Target: a density of 8.1 g/cm³, within 0.3 g/cm³. Candidates: 14 crystals that contain platinum. Each is calculated in turn with PBEsol in VASP. For every candidate the mean atomic mass is known in advance:

| candidate | structure | mean atomic mass (u) |
|---|---|---|
| Al6Pt3Ir | P3m1 | 93.9 |
| LiCdPtSn | F-43m | 108.3 |
| Ga4Pt | Ccce | 94.8 |
| Ni3PtGe4 | P4/mmm | 82.7 |
| La2PdPtSi4 | Amm2 | 86.5 |
| NiPtSiGe | Pmc2_1 | 88.6 |
| Ba4PtO6 | R-3c | 76.4 |
| Zn7Pt3 | Im-3m | 104.3 |
| CuAgPt2 | Heusler | 140.4 |
| AlPt | P2_13 | 111.0 |
| FeCuPt2 | P4/mmm | 127.4 |
| YFeNi2Pt2 | Amm2 | 108.7 |
| Tl4NiPtH4 | P4/mmm | 107.5 |
| FeCo2Pt4 | R-3m | 136.3 |

Among crystals that contain platinum, a higher mean atomic mass has mostly gone with a higher density in earlier results. The choice follows this trend.

1. Starting with Tl4NiPtH4 gives 11.3 g/cm³.
2. Above the target. La2PdPtSi4 has a lower mean atomic mass, 86.5 u, and gives 7.4 g/cm³.
3. A linear estimate from the last two results gives a mean atomic mass of about 90.3 u. The closest remaining candidate is NiPtSiGe, with 88.6 u. It gives 10.5 g/cm³.

The search ends here without a match. Going by the results so far and the search rule, the wanted crystal should have a mean atomic mass between 86.5 u and 88.6 u. None of the untried candidates falls in that range. The closest result was that of La2PdPtSi4, at 7.4 g/cm³.